The aim is to find, among 12 crystals that contain germanium, one with a maximum zone-centre phonon frequency without LO shift of 196 cm⁻¹ (tolerance 20 cm⁻¹). Each candidate is calculated in turn with MACE-MPA-0 in MACE 0.3.16. Earlier calculations give the mean nearest-neighbour distance of each candidate:

```
candidate   structure  mean nearest-neighbour distance (Å)
SiGeSn2O8        Cmm2                                1.887
CeTi2Ge2Sb       P4mm                                2.785
TiPt3Si3Ge         Pm                                2.463
ZrGeO4           Pmmm                                1.988
HfGe2Sn           R3m                                2.644
Co4PtGe         P-6m2                                2.432
Ni3RuSi3Ge         R3                                2.382
Ge2PNO             Cc                                1.927
GeSiC2           P3m1                                1.935
GeO2           P3_221                                1.763
TiTaGe2          Pmm2                                2.695
GeSnO3             Cm                                1.910
```

The choice is guided by earlier results for crystals that contain germanium: where the mean nearest-neighbour distance is larger, the maximum zone-centre phonon frequency without LO shift is mostly lower.

The first candidate is Co4PtGe, with a maximum zone-centre phonon frequency without LO shift of 259 cm⁻¹. Above the target, hence TiPt3Si3Ge next, whose mean nearest-neighbour distance of 2.463 Å is larger. Result: 344 cm⁻¹. The result for TiPt3Si3Ge went against the expected trend, so factors besides the mean nearest-neighbour distance matter. The search goes on. Since the value is too high, we pick HfGe2Sn with its larger mean nearest-neighbour distance (2.644 Å) and obtain 186 cm⁻¹. The target, 196 cm⁻¹, is met within tolerance, so the search ends with this crystal after three runs.